Calculations with HSE06+D3, run in VASP 6.6.1, were used to find the biaxial strain in the (001) plane that brings the band gap of Te2C (Pbcn) to 1.682 eV, allowing a deviation of 0.020 eV. For this question the available runs cover -2.4, -1.2, 0, +1.2 and +2.4 % only.

Starting at 0 %, the calculation gives 1.597 eV. Since the result is too low and one run cannot indicate the direction, +1.2 % is tried next, with the result 1.696 eV.

This meets the target of 1.682 eV within the tolerance, and the search is complete. Exactly 1.682 eV would correspond, by interpolation between the runs, to about +1.03 %.